**A crystal with a specified longitudinal speed of sound from among crystals of two elements**

Among 8 crystals of two elements, we searched for one with a longitudinal speed of sound of 3.605 km/s, within 0.060 km/s, calculating one candidate at a time with MACE 0.3.16 at the MACE-MPA-0 level. The following table collects the mean nearest-neighbour distances of the candidates, which are known from earlier calculations.

```
candidate,mean nearest-neighbour distance (Å)
MnFe2 (P-3m1),2.4406
MoSi2 (I4/mmm),2.6103
ThPt2 (cubic Laves),2.9270
Al5Ni (C2/m),2.6609
CoNi4 (C2/m),2.4834
PtRh2 (R32),2.7243
NbIr (P4/mmm),2.8245
Ru3Ge (P6_3/mmc),2.6712
```

Since earlier results for crystals of two elements show that a larger mean nearest-neighbour distance mostly goes with a lower longitudinal speed of sound, the candidates are chosen with this in mind.

Calculated first, Ru3Ge has a longitudinal speed of sound of 5.630 km/s.

As the result is too high, ThPt2 was taken next because of its larger mean nearest-neighbour distance, 2.9270 Å, and it gives 3.622 km/s.

The search therefore ends with this crystal, which is the one that was sought.